Sought is the share of Lu replaced by Sc at which LuOs2 (P6_3/mmc) has a volume per atom of 17.016 Å³, within 0.040 Å³. Calculations with PBE in CP2K 2026.2 are used. Runs are restricted to 0, 25, 50, 75 and 100 %, and no other settings can be used.

A first run is made at 25 %, giving 17.238 Å³. Since the result is too high and one run does not show the direction, 50 % is tried next. The result is 17.029 Å³. Since the target is reached within the tolerance, the search is complete.